For KLaHf2O6 (I-42m), the strain along [001] under uniaxial stress is varied until the volume per atom reaches 14.37 Å³ within 0.01 Å³. Each run is a vdW-DF calculation in SIESTA. Results are available for -1.5, 0, +1.5 and +3 %, and nowhere in between.

The search opens with a run at 0 %, which gives 14.28 Å³. The value so far is too low. Since stretching a crystal usually gives it more volume, the next run uses +3 %, which gives 14.45 Å³.

Drawing a straight line through the last two results puts the target near +1.6 %. The closest setting on offer, +1.5 %, gives 14.37 Å³. That result is close enough to 14.37 Å³, and the search stops after three runs.